This section searches 13 crystals of space group I4/m for a formation energy of -0.5418 eV/atom, within 0.1000 eV/atom. Each candidate is calculated in turn with PBEsol in VASP 6.6.1.

Previous calculations provide the mean nearest-neighbour distance of all candidates. The table below lists them.

| candidate | mean nearest-neighbour distance (Å) |
|---|---|
| Ca2NbBiO6 | 2.11 |
| Sr2TiIrO6 | 2.09 |
| Co2NiPt12 | 2.69 |
| Mg4ZnO5 | 2.10 |
| Li4MoH4 | 1.83 |
| Sr2CaMoO6 | 2.08 |
| Sr2RuSnO6 | 2.11 |
| NiIr4Si10 | 2.39 |
| Ga2Te5 | 2.70 |
| Cu4TeSe5 | 2.53 |
| Sr2NbSbO6 | 2.13 |
| ThIn4C4 | 2.27 |
| Sr2RuGeO6 | 2.04 |

The choice of candidates is guided by earlier results. For crystals of space group I4/m, those with a larger mean nearest-neighbour distance mostly have a higher formation energy.

Candidate 1 is Sr2NbSbO6, with a formation energy of -2.5561 eV/atom.

This is below the target. The next crystal is Cu4TeSe5, whose mean nearest-neighbour distance of 2.53 Å is larger. It gives -0.0249 eV/atom.

The last two results define a straight line. It reaches the target at a mean nearest-neighbour distance of about 2.45 Å. NiIr4Si10 is nearest among those left, at 2.39 Å, and it gives -0.5579 eV/atom.

This value is close enough to the target. No further crystal is checked.